Identification of a crystal with a specified maximum zone-centre phonon frequency without LO shift among crystals of space group P-6m2 that contain sulfur

One of 12 crystals of space group P-6m2 that contain sulfur with a maximum zone-centre phonon frequency without LO shift of 424 cm⁻¹, within a tolerance of 4 cm⁻¹, is sought. The candidates are calculated in turn with rVV10, using the unnamed code.

The bulk modulus of each candidate is known from earlier calculations and is listed in the table below.

```
candidate  bulk modulus (GPa)
NbFeS4                     51
TaSbS4                     45
NbSbS4                     44
NbVS4                      50
HfMoS4                     50
NbReMo2S8                  53
WMoS4                      59
TaMoS4                     56
NbWS4                      57
VSbS4                      40
GaInSeS                    31
TiMo3S8                    55
```

The selection makes use of the observation, from earlier results for crystals of space group P-6m2 that contain sulfur, that a higher bulk modulus is mostly accompanied by a higher maximum zone-centre phonon frequency without LO shift.

The search begins with GaInSeS, and its maximum zone-centre phonon frequency without LO shift is found to be 300 cm⁻¹. A crystal with a higher bulk modulus is needed because the last value is too low. The choice falls on TaMoS4 (bulk modulus 56 GPa), which gives 426 cm⁻¹. The target of 424 cm⁻¹ is met within the tolerance, and the search among the crystals ends here.